### Adjusting pressure to reach a target density for La2ScGaO6 (P4/mmm)

Question: at which pressure does the density of La2ScGaO6 (P4/mmm) reach 7.056 g/cm³, within 0.030 g/cm³? Answered with LDA calculations in VASP. The available settings are 0, 5, 10 and 20 GPa, and no runs can be made at other values.

Run 1 at 5 GPa yields 6.914 g/cm³. So far the result is too low. Because pressure raises the density, the search moves to 20 GPa. The result there is 7.346 g/cm³. Drawing a straight line through the last two results gives about 9.9 GPa. 10 GPa is the nearest setting and yields 7.067 g/cm³. That lies close enough to the target of 7.056 g/cm³, and the search stops here after three runs.